For K2Se (antifluorite), we search for the biaxial strain in the (001) plane that gives a minimum direct gap of 2.309 eV, with a tolerance of 0.010 eV. The calculations use PBEsol in VASP. Runs can only be done at the following settings: -1.5, 0, +1.5 and +3 %.

We start at 0 % and get 2.257 eV. We are below the target and do not yet know which way to go, so we also run at +3 %. That gives 2.105 eV. A straight line through the last two runs reaches the target at about −1.0 %. The nearest setting available is −1.5 %, which gives 2.303 eV. This value is close enough to the target, and we stop after three runs.

The following table gives each run mentioned so far, in the order in which it was made.

\begin{tabular}{lr}
\hline
strain (\%) & minimum direct gap (eV) \\
\hline
0 & 2.257 \\
3 & 2.105 \\
-1.5 & 2.303 \\
\hline
\end{tabular}